In this exercise, the biaxial strain in the (001) plane is varied until the band gap of ZrTi3O8 (Immm) lies within 0.008 eV of 1.858 eV. The band gap is calculated with PBE in CP2K 2026.2. Structures were not relaxed with the method used here but earlier, with r2SCAN. The settings that can be run are -1, 0, +1 and +2 %, and nothing in between.

At 0 %, the first run gives 1.913 eV. Next, to find out which way to move from a value that is too high, we run at +2 %: 1.801 eV. From a linear estimate based on the last two runs, the target lies near +1.0 %. The closest setting we can use is +1 %, giving 1.858 eV. At +1 %, with 1.858 eV, the target of 1.858 eV is met. The search took three runs.